The pressure giving a lattice parameter b of 7.2353 Å ± 0.0100 Å for WMoO6 (Pmm2) is sought. Runs are made with PET-MAD-S 1.6 in UPET. No settings other than 0, 5, 10 and 20 GPa can be run.

At 0 GPa, 7.4388 Å is obtained.

Because pressure usually shortens the lattice parameters, and the value obtained so far is too high, the search was moved to 5 GPa. This run gave 7.3923 Å.

The linear estimate is about 21.9 GPa. Nearest setting: 20 GPa. Result: 7.2405 Å.

This meets the target of 7.2353 Å within the tolerance. No further runs were made.